## Finding a crystal with a set volume per atom among crystals that contain scandium

In this section I try to find which of 10 crystals that contain scandium has a volume per atom of 11.6 Å³ to within 0.5 Å³, calculating the volume per atom of one candidate after another with r2SCAN in the unnamed code. The following table gives the mean atomic mass of each candidate, which was known before the search.

| candidate | mean atomic mass (u) |
|---|---|
| Y2ScIn3N6 (Pm) | 54.3 |
| YSc3Pt4Bi4 (P-43m) | 153.3 |
| Sc2InN3 (P-3m1) | 41.1 |
| ScInSiGeO7 (P1) | 33.9 |
| Sc2GaIn2N5 (Cm) | 45.9 |
| Sc2Ga4FeGe2 (I4/mmm) | 63.3 |
| Sc2BiSbS4 (C2) | 68.6 |
| Sc2GeTe (R-3m) | 72.5 |
| ScNbO4 (P-4m2) | 33.6 |
| ScAlAu (P6_3mc) | 89.6 |

For crystals that contain scandium, earlier results indicate that a higher mean atomic mass usually goes together with a larger volume per atom. This helped in deciding which candidate to try.

The first calculation was done for ScAlAu, and the result is 18.4 Å³. The value is above the target, so the search moves to a candidate with a lower mean atomic mass. This is Sc2GaIn2N5, whose mean atomic mass is 45.9 u, and it gives 11.5 Å³. As this falls within the allowed deviation from 11.6 Å³, this crystal is the one that was sought, and the search stopped here.